Selecting from crystals that contain gallium by mean nearest-neighbour distance

Among 13 crystals that contain gallium, one with a mean nearest-neighbour distance of 2.458 Å is sought. The tolerance is 0.010 Å. Candidates are calculated one after another with GFN1-xTB in tblite. The candidates and their known mean atomic mass are listed below.

```
candidate      structure  mean atomic mass (u)
Al2Ga2As3N            Cm                  54.0
Al2GaInAsP3         Amm2                  50.8
AlGa2In2AsP4          Cm                  59.5
Al3Ga3SbAs5           Cm                  65.5
Al2GaIn2P5           R3m                  50.8
Al2Ga2SbAs2P        Amm2                  62.0
AlGa2As2P          I-4m2                  57.9
Al3GaInBP6            Cm                  38.5
GaB3As4              R3m                  50.2
AlGa4As4P          I-4m2                  63.7
Ga3InAs4             R3m                  78.0
Al3Ga2InAs2P4         P1                  50.7
Ga3AlAs4            Amm2                  67.0
```

For crystals that contain gallium, earlier results link mean atomic mass and mean nearest-neighbour distance. A higher value of one mostly comes with a higher value of the other. The choice of candidates follows this. Al2Ga2SbAs2P is calculated first. It gives 2.425 Å. Too low a value calls for a higher mean atomic mass. The next candidate is Al3Ga3SbAs5, at 65.5 u. The result is 2.447 Å. By a straight line through the last two points, the target lies near a mean atomic mass of 67.2 u. Of the candidates left, Ga3AlAs4 is closest, with 67.0 u. It yields 2.458 Å. The tolerance is met. The search ends after three runs.